**Finding a crystal with a given formation energy among crystals of space group P4mm**

The task is to find, among 15 crystals of space group P4mm, one with a formation energy of -2.484 eV/atom, within 0.100 eV/atom. Candidates are calculated one after another with PBEsol in CP2K.

The following table collects the mean nearest-neighbour distance of the candidates, as obtained in earlier calculations.

```
candidate     mean nearest-neighbour distance (Å)
Al5Ni3CuIr                                   2.51
CoNi3Si2Ge2                                  2.35
KVSO2                                        2.08
TaWSi3Ge                                     2.64
Ca2ZrTiO6                                    2.03
CsNbO3                                       2.12
TiTaCo3Ru3                                   2.56
BaCaTi2O6                                    2.07
ScAl2GaN4                                    2.02
CaTiO3                                       1.99
TiSnPb2O6                                    2.06
LaCu2BiSe2O2                                 2.43
PbTiO3                                       2.01
BaTiAg2Sb4                                   2.97
SrZrO3                                       2.18
```

The choice is guided by earlier results for crystals of space group P4mm, in which a larger mean nearest-neighbour distance mostly goes with a higher formation energy.

The first candidate is TaWSi3Ge, and its formation energy comes out as -0.356 eV/atom. Since the result is above the target, the next candidate should have a smaller mean nearest-neighbour distance. We choose CsNbO3 (2.12 Å), which gives -2.495 eV/atom. The result is within the tolerance, so this is the crystal we were looking for.